# Adjustment of biaxial strain in the (11-20) plane to reach a set density for Zr3PtS8 (R-3m)

The question was at which biaxial strain in the (11-20) plane the density of Zr3PtS8 (R-3m) would be 4.457 g/cm³, with a tolerance of 0.010 g/cm³. It was answered by runs with PET-OMat-S in UPET 0.3.1. Calculations could be carried out only at -3, -2, -1 and 0 %.

A first calculation at 0 % yielded 4.428 g/cm³. The value so far was too low. Since stretching a crystal usually lowers its density, the next run used -1 %, which gave 4.495 g/cm³. The results for the neighbouring settings -1 % and 0 % lay on either side of 4.457 g/cm³, and both were outside the tolerance. The closest was 4.428 g/cm³, obtained with 0 %. Interpolating linearly between the two results gave about -0.4 % for the target.